**Screening crystals of three elements for a target value of the band gap**

Among 10 crystals of three elements, one is sought whose band gap equals 4.2 eV within 0.1 eV. The candidates are calculated one after the other with MGGAC in VASP 6.6.1. The structures entering these calculations were taken from an earlier relaxation with HSE06. For each candidate, the already known mean atomic mass is listed below.

```
candidate          mean atomic mass (u)
CaTiO3 (I4/mcm)                      27
Ca2PbO4 (I4/mmm)                     50
Ge2Bi2Se5 (Cm)                      106
ZnSnP2 (I-42d)                       62
BaAgP (P6_3/mmc)                     92
CdGeP2 (I-42d)                       62
YTaO4 (P2/c)                         56
AlCuO2 (P6_3/mmc)                    31
Ge2Bi2S5 (Cm)                        80
Ca2SnO4 (I4/mmm)                     38
```

The choice is guided by earlier results for crystals of three elements: where the mean atomic mass is higher, the band gap mostly takes a smaller value. The first crystal calculated is Ge2Bi2Se5, with a result of 0.8 eV. Since the value is too low, a candidate with a lower mean atomic mass is chosen, namely Ca2SnO4 (38 u). The calculation gives 4.2 eV. As this agrees with the target value of 4.2 eV within the tolerance, this crystal is the one sought.